Among 12 crystals that contain germanium, which one has a bulk modulus of 40 GPa, within 5 GPa? Calculations with PET-MAD-S 1.6 in UPET 0.3.1 check one candidate at a time.

Each candidate has a known volume per atom from earlier calculations. See the table.

```
candidate      structure  volume per atom (Å³)
Si8GeC7               Pm                  11.8
Ti4GeC3            P-43m                  15.2
HfPdGe2           P4/mmm                  16.4
MgGa2GeN4            I-4                  11.5
Li2ZnGeTe2Se2         P1                  26.5
Si6Ge2Sn3C            P3                  21.6
ZnRh2Ge3            Fmm2                  15.6
Ge4TeS3            Pm-3m                  21.9
Ge2Sn3C               Cm                  24.0
MgCu2GeSe4         I-42m                  22.7
CdCuGe              Ima2                  16.8
WGe4PbO8            P2/m                  16.0
```

For crystals that contain germanium, those with a larger volume per atom mostly have a lower bulk modulus. This guides the choice.

The first candidate is HfPdGe2. Its bulk modulus comes out as 112 GPa.

Above the target. The next candidate, Ge2Sn3C, has a larger volume per atom of 24.0 Å³. It gives 65 GPa.

A linear estimate from the last two results gives a volume per atom of about 28.0 Å³. The closest remaining candidate is Li2ZnGeTe2Se2 (26.5 Å³). Its result is 32 GPa.

Result: no crystal found. The runs so far and the search rule place the volume per atom between 24.0 Å³ and 26.5 Å³. No untried candidate lies in that range. The closest value came from Li2ZnGeTe2Se2, with 32 GPa.